## Strain normal to the plane of AlInAs2 (P-4m2) as a function of biaxial strain in the (001) plane

This search looks for the biaxial strain in the (001) plane that gives AlInAs2 (P-4m2) a strain normal to the plane of 2.468 %, with a tolerance of 0.300 %. All runs use PBEsol in VASP. Runs are available only at -2.4, -1.2, +1.2 and +2.4 %.

The first run, at -1.2 %, gives 1.305 %. So far the value was too low. The next setting, -2.4 %, lies on the side indicated by the fact that a crystal that is stretched in a plane usually gets thinner across it. Its result was 2.573 %. This meets the target of 2.468 % within the tolerance, and the search stops after two runs. Interpolation between the results gives about -2.30 % for exactly 2.468 %.